### Tuning the lattice parameter a of ScN (rock salt) by share of Sc replaced by Al

This search finds the share of Sc replaced by Al for which ScN (rock salt) reaches a lattice parameter a of 4.2615 Å, with a tolerance of 0.0200 Å. Runs use LDA in VASP. Permitted settings for the runs are 0, 25, 50, 75 and 100 %. Intermediate values are not available.

At 100 %, the result is 4.0181 Å. The opening run at the end of the available range fell short of the target. With one side excluded, 75 % is tried next. It gives 4.1586 Å. The last two runs, joined by a straight line, meet the target at roughly 57 %. The next run is at 50 %: 4.2694 Å. With this result inside the tolerance, the search ends. It took three runs.

The table below lists all runs described above, in the order in which they were made.

| share replaced (%) | a (Å) |
|---|---|
| 100 | 4.0181 |
| 75 | 4.1586 |
| 50 | 4.2694 |